For Ti2CN (R-3m), we search for the biaxial strain in the (0001) plane that yields a volume per atom of 10.132 Å³, allowing a deviation of 0.020 Å³. Each trial is a calculation with r2SCAN in GPAW. For this question we are restricted to runs at 0, +1, +2 and +3 %.

Starting at 0 %, we obtain 9.839 Å³. The result up to this point is too low. It is known that stretching a crystal usually gives it more volume, so the setting has to be shifted accordingly, and with +1 % the calculation gives 9.985 Å³. A linear estimate from the last two runs places the target at roughly +2.0 %, so the next run is at the nearest available setting, +2 %. It gives 10.130 Å³. This meets the target of 10.132 Å³ within the tolerance, and so the search is finished.